# Pressure and the lattice parameter c of InAgSO (P3m1): locating a target value

Find the pressure for which the lattice parameter c of InAgSO (P3m1) equals 6.499 Å, within 0.005 Å. The calculations use PBE and run in VASP 6.6.1. Calculations are available only at 0, 1, 2 and 4 GPa.

The first run is at 0 GPa. It gives 6.525 Å.
We have a value that is too high. It is known that pressure usually shortens the lattice parameters. This points to 2 GPa as the next setting. That run gives 6.474 Å.
By a linear estimate, the target is reached at about 1.0 GPa. We take 1 GPa, the nearest setting. The run gives 6.498 Å.
That is within the tolerance, and no further run is needed.